The question here is at which biaxial strain in the (11-20) plane the volume per atom of Si4GeSn5 (R3m) reaches 26.8 Å³, within 0.1 Å³. I answered it with PET-MAD-S 1.6 calculations in UPET. The set of possible settings is -2, -1, 0, +1 and +2 %, and no others can be run.

At 0 %, the first run gives 27.5 Å³. So far the result is too high. Since stretching a crystal usually gives it more volume, the next setting should be -2 %. The run with -2 % gives 26.8 Å³. This is within the tolerance. The search is complete.